## The lattice parameter a of GeO2 (rutile) as a function of the share of Ge replaced by In

The question is at which share of Ge replaced by In the lattice parameter a of GeO2 (rutile) reaches 4.43 Å, within 0.01 Å. Calculations with PBEsol in Quantum ESPRESSO provide the answer. Calculations are available only at 0, 6.25, 12.5 and 25 %, so the search is confined to these settings.

The first calculation, at 25 %, gives 4.56 Å.

With the first run placed at one end of the range of settings and its result too high, the remaining candidates all lay on one side, and the following run, at 6.25 %, gave 4.46 Å.

Drawing a straight line through the last two points suggests a setting of about 0.6 %. The calculation at 0 %, the nearest possible value, gives 4.43 Å.

This is close enough to the target of 4.43 Å, and the search ended after three runs.